Here the goal is a Fermi velocity of 2.1 ×10⁵ m/s, to within 0.2 ×10⁵ m/s, among 14 crystals of the Cu3Au type. I did the calculations one by one with LDA in VASP.

The table below lists the volume per atom of every candidate, as known from earlier calculations.

```
candidate  volume per atom (Å³)
HfZn3                      15.2
ZnPt3                      14.3
ScAl3                      16.4
CoNi3                      10.1
Pt3Pb                      16.6
TiRh3                      13.4
FePt3                      14.1
HfRu3                      14.5
NbIr3                      14.6
ScIn3                      21.3
LuMg3                      23.0
ScGa3                      16.0
FeCo3                       9.7
V3Ag                       13.6
```

Among crystals of the Cu3Au type, a larger volume per atom has mostly gone with a higher Fermi velocity in earlier results. I relied on that when picking candidates.

The first candidate is ScGa3, and its Fermi velocity comes out as 6.9 ×10⁵ m/s. With the value too high, the next candidate is CoNi3, with a smaller volume per atom (10.1 Å³). It yields 2.2 ×10⁵ m/s. This crystal is the one I was searching for.